In this example we want to find the biaxial strain in the (110) plane at which the density of states near the Fermi level of TaCo3 (Cu3Au type) comes to 1.003 states/eV per atom, within 0.004 states/eV per atom. We answer this with calculations using optB88-vdW in SIESTA 5.4.2. Only -1.5, -0.75, 0, +0.75 and +1.5 % are available as settings for the runs, and any answer must be chosen from among them.

To get started, we calculate at 0 % and obtain 1.021 states/eV per atom. The value is above the target. Since one run does not show the direction, we try +1.5 % next and get 1.074 states/eV per atom. The last two runs define a straight line that crosses the target at around −0.51 %. At −0.75 %, the closest setting to that, the result is 1.006 states/eV per atom. This is close enough to 1.003 states/eV per atom to count as a match, so no further runs are needed. In total we made three runs.

It helps to see the runs side by side, so the table that follows collects them in the order we ran them.

| strain (%) | DOS within 0.2 eV of the Fermi level (states/eV per atom) |
|---|---|
| 0 | 1.021 |
| 1.5 | 1.074 |
| −0.75 | 1.006 |